This search runs through 13 crystals that contain aluminium one at a time, calculating the effective electron mass with HSE06 in VASP, until one gives 0.21 mₑ within 0.01 mₑ. Previous calculations provide the following band gap for the candidates.

| candidate | structure | band gap (eV) |
|---|---|---|
| AlCd2CuSe4 | I-4 | 1.65 |
| ZnAlSbSe | R3m | 0.95 |
| Al2InSi3C3N3 | P31m | 4.10 |
| Al3GaTe2S4 | Cm | 2.91 |
| LaAlO3 | cubic perovskite | 4.90 |
| AlAgS2 | P3m1 | 2.86 |
| AlGa3Ag4Te8 | C2 | 1.35 |
| LaYAl2O6 | P4/mmm | 4.62 |
| NaAlCd2Te4 | I-42m | 2.00 |
| ZnAlPSe | R3m | 2.95 |
| Al3CuAs2Te2 | P-4m2 | 1.62 |
| Al6AsN5 | P31m | 3.98 |
| Al6SbAs4P | P3m1 | 1.21 |

Earlier results for crystals that contain aluminium show that those with a larger band gap mostly have a larger effective electron mass. This guides the choice of candidates.

1. First, Al6AsN5 is calculated. Result: 0.28 mₑ.
2. Too high. A crystal with a smaller band gap is chosen, ZnAlPSe (2.95 eV), and gives 0.35 mₑ.
3. ZnAlPSe moved the value away from the target. The band gap is therefore not the only factor, and the search continues. Since the value is above the target, the search moves to a smaller band gap. AlGa3Ag4Te8, at 1.35 eV, yields 0.11 mₑ.
4. A straight line through the two latest results gives a band gap of about 2.02 eV. NaAlCd2Te4 comes nearest with 2.00 eV, and its result is 0.15 mₑ.
5. Fitting a straight line to the last two points places the target near a band gap of 2.98 eV. Al3GaTe2S4, with 2.91 eV, is nearest among those left and yields 0.39 mₑ.
6. The result exceeds the target. Next comes AlAgS2, whose band gap is smaller at 2.86 eV. Result: 0.22 mₑ.

This matches 0.21 mₑ within the tolerance. The search ends here.